The search covers 10 crystals of space group Cm. Target: a band gap of 3.45 eV, within 0.10 eV. Each candidate is calculated in turn, with SCAN in VASP. All crystal structures come from an earlier relaxation with PBEsol. The table below gives the known mean atomic mass of each candidate.

```
candidate     mean atomic mass (u)
TaVO5                         44.6
Rb2Cu2Br3Cl3                  64.4
In4Br3N3                      74.1
Ga4SbAs3                      78.2
ScGa3O6                       35.0
Bi3SbTe5Se                   146.6
Al4GaAs5                      55.2
Ge2Pb3C                      129.8
Ga4InSb5                     100.3
YAl2GaO6                      30.9
```

The choice is guided by earlier results for crystals of space group Cm. There, a higher mean atomic mass usually means a smaller band gap.

Candidate one is TaVO5. Result: 1.88 eV.

The result is too low. Next is YAl2GaO6, with a lower mean atomic mass (30.9 u). It gives 3.82 eV.

Fitting a straight line to the last two points gives a mean atomic mass of about 33.5 u. ScGa3O6, at 35.0 u, is the nearest match left. It yields 3.41 eV.

This crystal fits the requirement. No further candidates are needed.